### Selecting from crystals that contain scandium by band gap

Which of 17 crystals that contain scandium has a band gap of 1.56 eV within 0.10 eV? The band gap is calculated with PBEsol in GPAW 26.7.0, one candidate at a time.

The mean nearest-neighbour distance of each candidate, known from earlier calculations, is listed below.

| candidate | mean nearest-neighbour distance (Å) |
|---|---|
| Sc2Te3 (C2/c) | 2.895 |
| ScSb (rock salt) | 2.898 |
| LaSc2F9 (Cmmm) | 2.048 |
| YScIn2N4 (Cm) | 2.279 |
| Sc2GeTeSeS2 (Imm2) | 2.578 |
| ScInN2 (R3m) | 2.101 |
| LaScS3 (Pnma) | 2.585 |
| YSc4InN6 (C2/m) | 2.221 |
| ScTaIn2As2 (F222) | 2.787 |
| LuScO3 (P3m1) | 2.144 |
| Sc2GeS4 (I-4m2) | 2.535 |
| CuScO2 (P6_3/mmc) | 1.898 |
| LiScTe2 (R3m) | 2.706 |
| YScO3 (P3m1) | 2.150 |
| YScInN3 (P3m1) | 2.302 |
| La3Lu4ScS12 (Pm) | 2.636 |
| Cs2ScCuCl6 (P-3m1) | 2.707 |

Previous results for crystals that contain scandium link a larger mean nearest-neighbour distance mostly to a smaller band gap, and the choice is based on this.

The first candidate, ScSb, gives 0.00 eV. Being too low, the result calls for a smaller mean nearest-neighbour distance. LaScS3, with 2.585 Å, gives 1.58 eV. The search therefore ends here, with this crystal as the one sought.